## MnFeAs (P-62m): choice of share of Fe replaced by Ru for a target maximum atomic spin moment

For MnFeAs (P-62m), the share of Fe replaced by Ru is varied until the maximum atomic spin moment comes within 0.03 μB of 3.22 μB. All runs use PBE+rVV10L in VASP. All calculations start from structures that had been relaxed with PBE. The settings that can be computed are 0, 33.3, 66.7 and 100 %.

The first run, at 0 %, gives 3.05 μB.

The first run sat at the edge of the available settings. It came out too low. Settings on only one side are left to try. The run with 33.3 % gives 3.23 μB.

The result meets the target within the tolerance. No further runs are needed.

Interpolation between the runs puts an exact value of 3.22 μB at about 31.5 %.